Among 13 crystals that contain zinc, I searched for one with an effective hole mass of 0.77 mₑ, to within 0.05 mₑ, calculating candidates one by one with r2SCAN in the unnamed plane-wave code. The minimum direct gap of each candidate is known from earlier calculations:

| candidate | structure | minimum direct gap (eV) |
|---|---|---|
| ZnGa2CdCu2S6 | P1 | 0.8 |
| Zn2PbTe2Se | Cm | 1.2 |
| ZnBeS2 | Pmc2_1 | 3.9 |
| MgZn4O5 | I-4m2 | 1.6 |
| ZnCu2SiSe2S2 | C2 | 1.2 |
| Mg5ZnSe6 | P4/mmm | 1.5 |
| ZrTiZn2O6 | R3 | 3.6 |
| Zn2Pb2SeS3 | P3m1 | 1.4 |
| ZnCdHgSe3 | Imm2 | 0.5 |
| Zn2CdO3 | P3m1 | 0.4 |
| ZnCO3 | R-3c | 5.3 |
| Mg4Zn3O7 | R-3m | 2.7 |
| ZnPbTeSe | P3m1 | 1.4 |

Among crystals that contain zinc, a larger minimum direct gap has mostly gone with a larger effective hole mass in earlier results, so I let that guide which candidate to try.

Starting with ZnPbTeSe, I obtain an effective hole mass of 0.42 mₑ. Too low, so I move to a larger minimum direct gap and pick MgZn4O5 (1.6 eV). The result is 0.78 mₑ. I stopped here, since this crystal fits the target of 0.77 mₑ.